# Search over pressure for a target mean nearest-neighbour distance of NaYS2 (R-3m)

The question is which pressure brings the mean nearest-neighbour distance of NaYS2 (R-3m) to 2.7203 Å within 0.0010 Å. It is answered by runs with LDA in GPAW. Results can be obtained at 0, 0.5, 1 and 2 GPa only.

At 0.5 GPa, the first calculation gives 2.7271 Å.

So far the value is too high. It is known that pressure usually brings the atoms closer together. This points to 1 GPa as the next setting. The result is 2.7208 Å. This matches the target of 2.7203 Å within the tolerance. The search stops here.